### Matching a target formation energy within crystals of the NiAs type that contain tellurium

Using r2SCAN in the unnamed plane-wave code, we compute the formation energy of 12 crystals of the NiAs type that contain tellurium one by one until a candidate reaches −0.331 eV/atom within 0.040 eV/atom. Earlier calculations provide the volume per atom of each candidate, listed in the following table.

| candidate | volume per atom (Å³) |
|---|---|
| PdTe | 21.8 |
| ZrTe | 24.1 |
| MnTe | 24.5 |
| CdTe | 28.5 |
| FeTe | 20.0 |
| TiTe | 21.3 |
| CoTe | 17.2 |
| HfTe | 23.3 |
| MgTe | 26.3 |
| ScTe | 25.7 |
| NbTe | 21.7 |
| BeTe | 19.4 |

The choice of candidates follows a trend seen in earlier results for crystals of the NiAs type that contain tellurium. In these, a larger volume per atom usually comes with a lower formation energy. The first candidate is MgTe, whose formation energy comes out at −1.003 eV/atom. A smaller volume per atom should raise the result, so we calculate NbTe, with 21.7 Å³, and find −0.174 eV/atom. A linear estimate from the last two results places the target near a volume per atom of 22.6 Å³. The nearest remaining candidate, HfTe with 23.3 Å³, yields −0.657 eV/atom. A straight line through the last two results puts the target at a volume per atom of about 22.2 Å³. Of the remaining candidates, PdTe comes closest (21.8 Å³) and gives −0.356 eV/atom. This crystal is therefore the one we look for, and the search ends.